For Si3Ge5 (P-43m), the share of Si replaced by C is varied until the bulk modulus equals 81 GPa within 3 GPa. Each run uses PBE in GPAW. The available settings are restricted to 0, 33.3, 66.7 and 100 %.

Run 1 is made at 66.7 %. Result: 97 GPa. The value is too high. With a single run the direction is unknown, so a second run follows at 100 %, giving 124 GPa. A straight line through the last two runs reaches the target at about 47 %. The nearest available setting is 33.3 %, which gives 82 GPa. The result matches 81 GPa within the tolerance. The search ends here.